To establish the pressure that gives Si5SnPbC5 (P3m1) a mean nearest-neighbour distance of 2.003 Å (tolerance 0.001 Å), a series of rev-vdW-DF2 calculations was performed with Quantum ESPRESSO. Runs are available at 0, 1, 2 and 4 GPa and at no other settings.

At 0 GPa, the initial run gave a value of 2.008 Å. The value obtained so far was too high. Since pressure usually brings the atoms closer together, the next run used 2 GPa, which gave 2.000 Å. From a linear estimate through the last two runs, the target should be reached at roughly 1.2 GPa. At 1 GPa, the closest accessible setting, the value was 2.004 Å. The result is within the tolerance, and no further runs were needed. In total the search took three runs.